The aim was to find the biaxial strain in the (001) plane for which the density of CoCu5Pt (Cm) equals 10.85 g/cm³ within 0.02 g/cm³. All runs used PET-OMat-S in UPET. Calculations are available only at the following settings: -1, 0, +1 and +2 %.

The first run, at −1 %, gives 11.09 g/cm³. It is known that stretching a crystal usually lowers its density. As the value so far was too high, the search moved to +1 %, where the result was 10.86 g/cm³. This lies within the tolerance of the target value, and the search therefore stops here.